# Search among crystals that contain magnesium for a set band gap

Which of these 16 crystals that contain magnesium has a band gap of 1.6 eV, within 0.1 eV? We calculate the band gap one candidate at a time, using WC in Quantum ESPRESSO 7.5. Structures were not relaxed in these runs. They had been relaxed earlier with r2SCAN. The mean atomic mass of each candidate is already known:

\begin{tabular}{lrr}
\hline
candidate & structure & mean atomic mass (u) \\
\hline
MgCdSi2P4 & I-4 & 40 \\
MgZnCd2O4 & P1 & 47 \\
LaMgScO4 & I4mm & 39 \\
MgZnSi2GeO8 & Cm & 27 \\
Mg4ZrSnO8 & P2/m & 31 \\
Mg2Cd4Se3S3 & P3m1 & 69 \\
Mg5ZnTe6 & P-31m & 79 \\
MgVO3 & Cmcm & 25 \\
Mg2Cd2HgTe5 & C2 & 111 \\
SrMgS2 & P4/mmm & 44 \\
MgTaVO6 & Cm & 39 \\
KMgF3 & cubic perovskite & 24 \\
LiMgPdSn & F-43m & 64 \\
MgZn2CdTe4 & Cm & 97 \\
Mg2Cd2HgSe5 & C2 & 87 \\
MgCdGe & half-Heusler & 70 \\
\hline
\end{tabular}

In earlier results for crystals that contain magnesium, mean atomic mass and band gap mostly move in opposite directions. A higher mean atomic mass points to a smaller band gap. The next candidate is picked on that basis.

The first run is on MgTaVO6. It gives 2.4 eV. The result is above target. We move to a higher mean atomic mass and pick SrMgS2 (44 u). Result: 1.5 eV. The target was 1.6 eV. This crystal meets it, so the search stops.